### Search among crystals of space group Pna2_1 for a target volume per atom

PBE calculations in VASP 6.6.1 are run one candidate at a time to find which of 15 crystals of space group Pna2_1 has a volume per atom of 20.9 Å³, within 0.6 Å³. Known values of mean atomic mass for all candidates are as follows.

| candidate | mean atomic mass (u) |
|---|---|
| TlCoSb | 128.4 |
| GaInO3 | 46.5 |
| Al2O3 | 20.4 |
| MgSiAs2 | 50.6 |
| ScBN2 | 20.9 |
| MgGeN2 | 31.2 |
| SnO2 | 50.2 |
| InNiSb | 98.4 |
| MgSiN2 | 20.1 |
| CdP2 | 58.1 |
| ScInO3 | 41.6 |
| RbAlO2 | 36.1 |
| LiInS2 | 46.5 |
| BeSiN2 | 16.3 |
| SiO2 | 20.0 |

For crystals of space group Pna2_1, earlier results indicate that the volume per atom is mostly larger where the mean atomic mass is higher, which informs the choice of candidate.

Al2O3 is the first candidate. Its volume per atom is 9.3 Å³. Since the result is too low, InNiSb is chosen for its higher mean atomic mass (98.4 u). It gives 21.3 Å³. With the target of 20.9 Å³ met within the tolerance, this crystal is the one that was looked for.